To identify a crystal with a minimum direct gap of 4.4 eV (tolerance 0.2 eV) among 9 crystals that contain aluminium, PBEsol calculations were run in VASP 6.6.1 for one candidate at a time.

The table below gives the mean nearest-neighbour distance for each candidate, as obtained in previous calculations.

```
candidate           mean nearest-neighbour distance (Å)
AlAgHg2S4 (I-42m)                                 2.369
ScAlIn2N4 (R3m)                                   2.210
Al2Se3 (R-3c)                                     2.517
Al5Sb2P3 (R3m)                                    2.427
LaYScAlO6 (R3)                                    2.020
AlGaCu2S4 (I-42m)                                 2.270
BeAl2SiAs4 (I-42m)                                2.334
AlPb2SbO6 (P4/mmm)                                2.087
Al3BN4 (Pm)                                       1.745
```

The choice was guided by earlier results for crystals that contain aluminium, in which a larger mean nearest-neighbour distance mostly went with a smaller minimum direct gap.

Starting with AlPb2SbO6, we obtained 1.0 eV. Since the value fell short of the target, the next candidate had a smaller mean nearest-neighbour distance. This was Al3BN4 (1.745 Å), which gave 4.3 eV. This matched the target of 4.4 eV within the tolerance, so this crystal was the one being looked for.